**Finding the biaxial strain in the (010) plane that gives In8TeSeS6 (Cm) a prescribed volume per atom**

At what biaxial strain in the (010) plane does the volume per atom of In8TeSeS6 (Cm) come to 27.594 Å³? A result within 0.050 Å³ is accepted, and each run is made with PET-OMat-S in UPET. It is assumed that runs are possible at -1.5, -1, -0.5 and 0 % and at no other settings.

The search is begun at 0 %, where 28.222 Å³ is found. It is known that stretching a crystal usually gives it more volume. With the current value too high, the setting is therefore moved to −1 %, and 27.728 Å³ is obtained. If the last two points are joined by a straight line, the target is met at roughly −1.27 %. At −1.5 %, the nearest setting that can be used, the result is 27.492 Å³. No setting meets the tolerance. The neighbouring settings −1.5 % and −1 % give results on either side of 27.594 Å³, and the nearer of them, from −1.5 %, is 27.492 Å³. Linear interpolation between the two places the target at about −1.28 %.

For reference, every run is summarized below in the order of execution.

| strain (%) | volume per atom (Å³) |
|---|---|
| 0 | 28.222 |
| −1 | 27.728 |
| −1.5 | 27.492 |